# Searching among point defects in crystals that contain aluminium for a crystal with a chosen substitution energy

The aim is to find which of 13 point defects in crystals that contain aluminium has a substitution energy of 6.45 eV, within 0.20 eV, calculating one candidate at a time with PBEsol in VASP 6.6.1.

Listed here is change in volume per atom for the candidates, as found in earlier calculations.

| candidate | crystal structure | defect | change in volume (%) |
|---|---|---|---|
| Al6As5P | Cm | Ga-doped, cell of 36 atoms | -0.056 |
| AlInP2 | R3m | Hg-doped, cell of 28 atoms | -0.386 |
| MnAl12 | Im-3 | Si-doped, cell of 26 atoms | -0.658 |
| InAlN2 | I-42d | Sn-doped, +1.2% biaxial strain in the (001) plane, cell of 32 atoms | 0.587 |
| BaAl4 | I4/mmm | Si-doped, cell of 25 atoms | -0.854 |
| Nb3Al | Pm-3n | Fe-doped, cell of 32 atoms | -0.940 |
| Al2GaN3 | Cm | Pb-doped, cell of 36 atoms | 3.757 |
| Al2Ga3Sb5 | R3m | Pb-doped, cell of 30 atoms | 2.719 |
| Al4NiCu | P3m1 | Ge-doped, cell of 24 atoms | 0.147 |
| Al4SbAs2P | Pm | Te-doped, cell of 32 atoms | 0.094 |
| Mg3Al2O6 | R3m | Sb-doped, cell of 44 atoms | 2.793 |
| Sc3AlN | Pm-3m | Zn-doped, cell of 35 atoms | -0.171 |
| Al2Ga2Sb3As | R3m | Si-doped, cell of 32 atoms | 0.054 |

Earlier results for point defects in crystals that contain aluminium show that those with a larger change in volume per atom mostly have a higher substitution energy. This guides the choice among the candidates. The first candidate is Si-doped BaAl4, with a substitution energy of -0.13 eV. Too low. Next is Pb-doped Al2GaN3, whose change in volume per atom of 3.757 % is larger, with a result of 6.39 eV. That matches 6.45 eV closely enough, so the search stops after two runs.